### A crystal with a given ionisation energy among films that contain magnesium

Among 8 films that contain magnesium, we look for one with an ionisation energy of 6.1 eV, to within 0.1 eV. Candidates are calculated one after another with LDA in GPAW. Earlier calculations give the mean nearest-neighbour distance of each candidate:

| candidate | crystal structure | film | mean nearest-neighbour distance (Å) |
|---|---|---|---|
| MgZnO2(001) | – | 8 Å, Zn at the surface | 2.08 |
| MgGeO3(11-20) | R-3 | 4.9 Å | 1.86 |
| MgZnF4(100) | Cmmm | 9.7 Å | 1.94 |
| MgS(10-10) | wurtzite | 10.5 Å | 2.37 |
| MgCdO2(001) | – | 8 Å, Cd at the surface | 2.09 |
| MgSiO3(001) | Pnma | 7.1 Å | 1.80 |
| MgO(001) | rock salt | 10.4 Å | 2.08 |
| MgSnSeS(11-20) | R3m | 7.8 Å | 2.51 |

Earlier results hold a useful trend for films that contain magnesium. Their ionisation energies mostly fall as their mean nearest-neighbour distances rise, so a larger mean nearest-neighbour distance points to a lower ionisation energy, and this guides the choice. Starting with MgZnF4(100), the ionisation energy comes out as 9.0 eV. Too high, so we move to a larger mean nearest-neighbour distance. For MgS(10-10), with 2.37 Å, the result is 6.6 eV. A straight line through the last two points reaches the target at a mean nearest-neighbour distance near 2.46 Å. Closest among the rest is MgSnSeS(11-20), with 2.51 Å, giving 4.9 eV. The search ends without a match. From the results so far and the rule that guided the search, the wanted crystal should have a mean nearest-neighbour distance between 2.37 Å and 2.51 Å. None of the untried candidates falls in that range. The closest result is that of MgS(10-10), with 6.6 eV.